The aim is to find, among 13 crystals that contain oxygen, one with a density of 7.03 g/cm³ (tolerance 0.20 g/cm³). Each candidate is calculated in turn with revTPSS in VASP 6.6.1.

Known values of the mean atomic mass for the candidates:

```
candidate           structure  mean atomic mass (u)
SrTi2PbO6              P4/mmm                  48.7
Ga2FeO4                spinel                  37.0
Mg2ZnCdS2O2                Pm                  40.3
Sr2TaAlO6               Fm-3m                  47.9
SnSiO4                 I4_1/a                  35.1
WTeO6                    P4mm                  50.9
Ag3AsO4                 P-43n                  57.8
Mg3SO2                  P-3m1                  22.8
Hf2GeSnO8                Immm                  56.4
WO3                    P4/ncc                  58.0
MgO                 rock salt                  20.2
BaBiO3       cubic perovskite                  78.9
ScInO3       cubic perovskite                  41.6
```

Earlier results show that, for crystals that contain oxygen, the density is mostly higher when the mean atomic mass is higher. This guides which candidate comes next.

First up is ScInO3: 5.23 g/cm³. Since the value is too low, we pick WO3 with its higher mean atomic mass (58.0 u) and obtain 6.95 g/cm³. That is within tolerance. This crystal is the one looked for, and the search ends.